Log: volume per atom of La2In8Ir (P4/mmm) as a function of biaxial strain in the (001) plane

Target for La2In8Ir (P4/mmm): a volume per atom of 25.146 Å³, within 0.060 Å³. I change the biaxial strain in the (001) plane and calculate each setting with r2SCAN in GPAW. Runs are possible at 0, +1.2, +2.4 and +3.6 % and at no other setting.

Starting at +3.6 %, I get 26.244 Å³. The current value is too high, and stretching a crystal usually gives it more volume. That points me to +1.2 %, which came out at 25.530 Å³. By a straight line through the last two results, the target lies at about -0.1 %. I ran the nearest setting, 0 %, and got 25.136 Å³. Good enough: the result is within tolerance, and I made three runs in total.